Of 12 crystals that contain lanthanum, which reaches a mean nearest-neighbour distance of 2.576 Å (tolerance 0.020 Å)? Each candidate is calculated in turn with optB86b-vdW in VASP.

The table gives the known mean atomic mass of each candidate.

| candidate | structure | mean atomic mass (u) |
|---|---|---|
| LaZrN2 | R-3m | 64.54 |
| LaNiCu4 | Cmmm | 75.30 |
| LaNi2Cu3 | Cmmm | 74.49 |
| LaCu5 | P6/mmm | 76.11 |
| LaIr2 | cubic Laves | 174.45 |
| LaNi5 | P6/mmm | 72.06 |
| LaZnSi | P6_3/mmc | 77.46 |
| LaIr3Pb2 | P6/mmm | 188.33 |
| Sr2LaTaAs4 | C2/m | 99.35 |
| LaRu3Si2 | P6/mmm | 83.05 |
| LaYV2O8 | I-4 | 38.14 |
| La2SO2 | P-3m1 | 68.38 |

Among crystals that contain lanthanum, those with a higher mean atomic mass have mostly had a larger mean nearest-neighbour distance in earlier results. The choice follows this trend.

1. The first candidate, LaNi2Cu3, gives 2.537 Å.
2. Since the value is below the target, LaZnSi follows, with its higher mean atomic mass of 77.46 u. It gives 2.704 Å.
3. A lower mean atomic mass should lower the result. Candidate LaNiCu4 (75.30 u) gives 2.564 Å.

This crystal meets the target within tolerance, found after three runs. End of search.